### Lattice parameter a of Li2PdI6 (I4/mmm) as a function of pressure

Calculations with PBE in VASP were run to find the pressure that brings the lattice parameter a of Li2PdI6 (I4/mmm) to 8.45 Å, within 0.02 Å. Only the following settings are available for the runs: 0, 0.5, 1 and 1.5 GPa.

The first run, at 0 GPa, gives 8.63 Å.

Because pressure usually shortens the lattice parameters, a value that is too high calls for a move toward 1 GPa. The run there gives 8.46 Å. With this, the search is complete after two runs.